Our goal is a crystal with an ionisation energy of 9.895 eV, within 0.100 eV, chosen from 11 films with (110) faces. The calculations use PBE0@PBE in GPAW 26.7.0, and we run them for one candidate at a time. Before these calculations, the crystal structures had been relaxed with PBE. The following table gives one value per candidate: its band gap, as found in earlier calculations.

```
candidate        crystal structure                     film  band gap (eV)
MgO(110)                 rock salt                   10.5 Å            4.3
SiGe(110)              zinc blende          6.0 Å, H-capped            2.9
SrCa2Br2F4(110)                  –  10 Å, Br at the surface            6.2
SiO2(110)                      I-4                   12.5 Å            6.4
K3Ag2Cl5(110)                    –  11 Å, Ag at the surface            4.5
InAlN2(110)                  I-42d                    8.4 Å            2.6
ZnO(110)               zinc blende                    9.8 Å            3.4
BP(110)                          –   11 Å, P at the surface            1.7
Na2LiGaAs2(110)               Cmce                   13.9 Å            2.0
Al5Sb2As3(110)                   –  10 Å, Sb at the surface            1.5
TlI(110)                 rock salt                   12.6 Å            3.5
```

Let us use what is already known about films with (110) faces. For these crystals, earlier results show that a larger band gap mostly comes with a higher ionisation energy, and this helps us decide which candidate to try.

The first candidate is TlI(110). Its ionisation energy comes out as 6.189 eV. Too low, so next comes SiO2(110) with a larger band gap of 6.4 eV, giving 9.920 eV. We can stop here: this crystal meets the target of 9.895 eV.